**Searching crystals of space group I-4 for a target effective hole mass**

Question: which of 13 crystals of space group I-4 reaches an effective hole mass of 2.667 mₑ, within 0.100 mₑ? I answer it one calculation at a time, with PBEsol in VASP. I start from the band gaps calculated earlier for each candidate.

<table>
<tr><th>candidate</th><th>band gap (eV)</th></tr>
<tr><td>CaGaInTe4</td><td>0.63</td></tr>
<tr><td>MgCuAgSiSe4</td><td>0.67</td></tr>
<tr><td>AlInHgSe4</td><td>0.89</td></tr>
<tr><td>LiZnPO4</td><td>4.18</td></tr>
<tr><td>In2HgSe4</td><td>0.51</td></tr>
<tr><td>CsP4F13</td><td>4.59</td></tr>
<tr><td>InB4Sb4P</td><td>0.68</td></tr>
<tr><td>Al4GaAsP4</td><td>1.43</td></tr>
<tr><td>LaScAlBiO6</td><td>2.33</td></tr>
<tr><td>GaInB2N4</td><td>2.73</td></tr>
<tr><td>YTi2NbO8</td><td>2.45</td></tr>
<tr><td>BaCaW2S8</td><td>1.10</td></tr>
<tr><td>BaSrW2O8</td><td>4.41</td></tr>
</table>

Earlier results for crystals of space group I-4 show that those with a larger band gap mostly have a larger effective hole mass. I use this to choose candidates.

1. First candidate: BaCaW2S8. Result: 1.419 mₑ.
2. That is below the target. Next is GaInB2N4, with a larger band gap of 2.73 eV. Result: 1.077 mₑ.
3. The rule of thumb fails for GaInB2N4: its result moved away from the target. The band gap alone is not enough. I continue. Since the value is too low, CsP4F13 follows. Its band gap of 4.59 eV is larger. The calculation gives 3.810 mₑ.
4. A linear estimate gives a band gap of about 3.81 eV. Among the remaining candidates, LiZnPO4 is closest with 4.18 eV. It gives 2.721 mₑ.

So this is the one, and I stop here.